Which biaxial strain in the (001) plane brings the density of TiVO4 (P-42_1m) to 4.51 g/cm³, within 0.01 g/cm³, was established by successive PBEsol calculations with VASP 6.6.1. Only the settings 0, +0.5, +1 and +1.5 % can be examined, as the runs are restricted to these values.

The value obtained at +0.5 %, the starting point, is 4.47 g/cm³.

It is known that stretching a crystal usually lowers its density. As the result so far was too low, the search continued with 0 %, yielding 4.50 g/cm³.

That result falls within the tolerance, which brought the search to an end.